Among 8 crystals that contain tin, we seek a crystal whose minimum direct gap equals 1.80 eV to within 0.06 eV. Candidates are calculated one after the other with RPBE+D3, using GPAW. The following table lists the candidates together with their mean nearest-neighbour distance, taken from earlier calculations.

| candidate | structure | mean nearest-neighbour distance (Å) |
|---|---|---|
| SnPbSbP | R3m | 2.6647 |
| KLaSn2O6 | P4/mmm | 2.2109 |
| SnPbAsP | R3m | 2.6101 |
| Si2SnC3 | P3m1 | 1.8391 |
| SnSe2 | P6_3mc | 2.7449 |
| SiSnC2 | P3m1 | 1.9661 |
| SiSnC2 | R3m | 1.9621 |
| SnPbP2 | P3m1 | 2.5843 |

Among crystals that contain tin, a larger mean nearest-neighbour distance has mostly gone with a smaller minimum direct gap in earlier results, and the choice is made accordingly.

The first candidate is SnPbP2, whose minimum direct gap comes out as 0.73 eV. This is too low, so a crystal with a smaller mean nearest-neighbour distance is taken next: SiSnC2 (P3m1), with a mean nearest-neighbour distance of 1.9661 Å. It gives 2.17 eV. The last two results, connected by a straight line, point to a mean nearest-neighbour distance of about 2.1249 Å. The next candidate is therefore KLaSn2O6, whose mean nearest-neighbour distance of 2.2109 Å is closest. Its result is 1.79 eV. The crystal thus meets the target of 1.80 eV, and no further candidate is examined.